## Selecting from films with (11-20) faces by electron affinity

Among 11 films with (11-20) faces, a crystal with an electron affinity of 4.2 eV, within 0.1 eV, is sought. The candidates are calculated individually with LDA in VASP. The structures used here are those obtained from an earlier relaxation with PBE. Values of the band gap, known from earlier calculations, are listed for all candidates below.

| candidate | crystal structure | film | band gap (eV) |
|---|---|---|---|
| MgZnO2(11-20) | P3m1 | 6.6 Å | 2.15 |
| AlBN2(11-20) | P3m1 | 8.6 Å | 2.68 |
| MgBe3O4(11-20) | P3m1 | 7.2 Å | 3.94 |
| Mg2AsI(11-20) | R3m | 4.4 Å | 1.78 |
| InAs(11-20) | wurtzite | 8.7 Å | 0.91 |
| Si2Ge(11-20) | P3m1 | 5.9 Å, H-capped | 1.43 |
| Sr2H3I(11-20) | P-3m1 | 10.6 Å | 2.12 |
| ScAlO3(11-20) | R3c | 5.1 Å | 3.75 |
| SiGe(11-20) | P3m1 | 6.0 Å, H-capped | 1.43 |
| Ge(11-20) | R-3 | 12.5 Å, H-capped | 0.21 |
| Pb2SeS(11-20) | R-3m | 8.6 Å | 1.15 |

Among films with (11-20) faces, a larger band gap has in earlier results mostly gone together with a smaller electron affinity. The search makes use of this tendency. The first candidate is MgZnO2(11-20), with an electron affinity of 4.0 eV. Since the value falls short of the target, the next candidate has a smaller band gap. This is Sr2H3I(11-20) (2.12 eV), which yields 1.7 eV. The value for Sr2H3I(11-20) runs counter to the rule of thumb, moving away from the target. Band gap is therefore not the sole guide, and further candidates are considered. Being too low, the last result points to a smaller band gap. Ge(11-20), with 0.21 eV, is calculated next and gives 4.3 eV. Since the value is sufficiently close to the target of 4.2 eV, this is the crystal that was being looked for. The search required three runs.